At what biaxial strain in the (001) plane does the birefringence of BeO (P4_2/mnm) come to -0.020, within 0.001? This is answered by calculations with PBEsol, carried out in VASP. Within this data set, results can only be looked up at -1, -0.5, 0, +0.5 and +1 %.

The first run, at -1 %, gives -0.011. The search started at one end of the available settings. That first value is too high, so the remaining candidates all lie on one side, and 0 % comes next. Its result is -0.016. A straight line through the last two runs reaches the target at about +0.80 %. The nearest available setting is +1 %, which gives -0.020. That lies close enough to the target of -0.020, so no further runs are needed.